We want to know at which biaxial strain in the (001) plane the Fermi velocity of CoCu3 (Pmmm) comes to 2.92 ×10⁵ m/s, allowing a deviation of 0.01 ×10⁵ m/s. Calculations with PBEsol in VASP give the answer. The runs can only be made at the following settings: 0, +1, +2 and +3 %.

A first calculation at +3 % yields 2.85 ×10⁵ m/s. The first run was made at an extreme setting, and the result was below the target. This leaves settings on one side only. We therefore try +2 % next and obtain 2.92 ×10⁵ m/s. That is close enough to 2.92 ×10⁵ m/s, and no further runs are needed.